### Search among crystals that contain aluminium for a given minimum direct gap

Out of 10 crystals that contain aluminium, I want one whose minimum direct gap comes to 2.9 eV within 0.2 eV. The calculations use r2SCAN in VASP 6.6.1, and I do them for one candidate at a time. The crystal structures were relaxed beforehand with PBEsol.

I start from the mean atomic mass, which is available for all candidates:

| candidate | mean atomic mass (u) |
|---|---|
| Sc3Al2N5 (I4/mmm) | 25.89 |
| CdAl2O4 (Imma) | 32.91 |
| La2ScAlO6 (Fm-3m) | 44.58 |
| Li2AlGaO4 (C2/m) | 21.82 |
| Ta3Al3N8 (Pm) | 52.56 |
| YAl2InN4 (P4/mmm) | 39.21 |
| Al3In2Sb2As3 (Cm) | 77.89 |
| LiAlO2 (R-3m) | 16.48 |
| YAlInN3 (P4mm) | 45.45 |
| Na3LiAl4O8 (C2) | 19.49 |

Earlier results for crystals that contain aluminium show that those with a higher mean atomic mass mostly have a smaller minimum direct gap. This relation guides the choice among the candidates.

For La2ScAlO6, the first candidate, I get 3.7 eV. Since the result is above the target, I picked a crystal with a higher mean atomic mass: Ta3Al3N8, at 52.56 u. It gives 2.8 eV. That is within tolerance of the target, so this is the crystal the search was for.